Here the task is to find which thickness of a film with (100) faces gives Sc4InN5 (I4/m) a mean nearest-neighbour distance of 2.1608 Å, within 0.0030 Å, and PBE calculations in VASP do the work. Now, runs can be done at 3.6, 7.2, 10.8 and 14.4 Å, but not at any other setting.

We start at 7.2 Å, which gives 2.1188 Å. That is too low, and from a single run we can't tell which way to move, so the second run goes at 14.4 Å. It gives 2.1694 Å. The results at 7.2 Å and 14.4 Å bracket the target. Running at 10.8 Å, between the two, gives 2.1594 Å. That is within the tolerance of the target, so the search stops here.